**Search among crystals of three elements for a set volume per atom**

Which of 8 crystals of three elements has a volume per atom of 26.32 Å³, within 0.50 Å³? We calculate the volume per atom one candidate at a time with TPSS in VASP.

The mean atomic masses of the candidates, known in advance, are:

```
candidate	mean atomic mass (u)
CdPbSe2 (R-3m)	119.4
TiMoN (P3m1)	52.6
La3InN (Pm-3m)	109.1
PbSeS (Ima2)	106.1
In4Sb3N (P-43m)	104.8
Al6SbP5 (P3m1)	36.5
In4CN3 (Pm-3m)	64.2
ZrSnO3 (cubic perovskite)	51.6
```

For crystals of three elements, earlier results link a higher mean atomic mass to a larger volume per atom in most cases. Candidates are picked with this in mind.

We begin with TiMoN, which gives 12.21 Å³. The result falls short of the target. We move to a higher mean atomic mass and take CdPbSe2 (119.4 u), which yields 26.27 Å³. This crystal falls within the tolerance and is therefore the match. The search took two runs.